This section finds the pressure at which SnPbO3 (cubic perovskite) has a lattice parameter a of 4.061 Å, within 0.003 Å. The runs use PET-OMat-S in UPET 0.3.1. The available runs are limited to 0, 2, 4 and 8 GPa.

Starting at 4 GPa, the value is 4.092 Å.

So far the value is too high. It is known that pressure usually shortens the lattice parameters. The search therefore moves to 8 GPa, which gives 4.060 Å.

The result is close enough to the target. The search took two runs.

By interpolation between the runs, 4.061 Å itself would lie at about 7.87 GPa.